**Selecting from crystals that contain manganese by minimum direct gap**

Sought among 10 crystals that contain manganese: a minimum direct gap of 4.139 eV, within 0.100 eV. Candidates are calculated one at a time with HSE06 in the unnamed plane-wave code. Structures were relaxed beforehand with PBE.

Each candidate with its mean atomic mass, known beforehand:

<table>
<tr><th>candidate</th><th>structure</th><th>mean atomic mass (u)</th></tr>
<tr><td>Mn2AsCl</td><td>P-6m2</td><td>55.06</td></tr>
<tr><td>MnCdSe2</td><td>I4_1/amd</td><td>81.32</td></tr>
<tr><td>TiMn2SnO6</td><td>R3</td><td>37.24</td></tr>
<tr><td>MgMnSe2</td><td>Fd-3m</td><td>59.30</td></tr>
<tr><td>CaMnSe2</td><td>I4_1/amd</td><td>63.24</td></tr>
<tr><td>MnSnO3</td><td>R-3</td><td>44.33</td></tr>
<tr><td>MnIn2O4</td><td>spinel</td><td>49.80</td></tr>
<tr><td>MnF2</td><td>rutile</td><td>30.98</td></tr>
<tr><td>V2MnCoSb2</td><td>R3m</td><td>76.55</td></tr>
<tr><td>MnSe</td><td>NiAs type</td><td>66.95</td></tr>
</table>

In earlier results for crystals that contain manganese, mean atomic masses and minimum direct gaps mostly move in opposite directions: a higher mean atomic mass usually means a smaller minimum direct gap. This guides the choice.

1. Starting with MgMnSe2: minimum direct gap 2.079 eV.
2. Below the target, so a lower mean atomic mass is tried next. MnF2, at 30.98 u, gives 4.886 eV.
3. The last two results, joined linearly, point to a mean atomic mass of about 38.52 u. Of those left, TiMn2SnO6 is closest (37.24 u). Result 2.861 eV.

After three runs, the search stops without a result. Its rule and the values found so far call for a mean atomic mass between 30.98 u and 37.24 u, and no candidate left to try lies in that range. The closest value, 4.886 eV, belongs to MnF2.